Calculations with PBEsol in VASP 6.6.1 are used to find at which biaxial strain in the (001) plane the volume per atom of GaB2PN2 (I-4m2) comes to 9.840 Å³, within 0.020 Å³. The choice of setting is limited to 0, +1.2, +2.4 and +3.6 %.

First run: 0 %, giving 9.540 Å³. So far the value is too low. We know that stretching a crystal usually gives it more volume. The search therefore moves to +2.4 % and obtains 9.844 Å³. This value is within the tolerance of the target. The search took two runs in total. An interpolation between runs puts the exact value of 9.840 Å³ at about +2.37 %.